### Finding the biaxial strain in the (100) plane at which Na2Zn2O3 (P4_32_12) reaches a target mean nearest-neighbour distance

At what biaxial strain in the (100) plane is the mean nearest-neighbour distance of Na2Zn2O3 (P4_32_12) 2.0539 Å, to within 0.0008 Å? We find out with PET-OMat-S+D3(BJ) calculations in UPET. Runs are possible only at -1, 0, +1 and +2 %.

At 0 %, the first result is 2.0425 Å. With the value too low, the search turns to +2 %, because stretching a crystal usually moves its atoms apart. The run gives 2.0537 Å. This lies within the tolerance, so the search ends after two runs.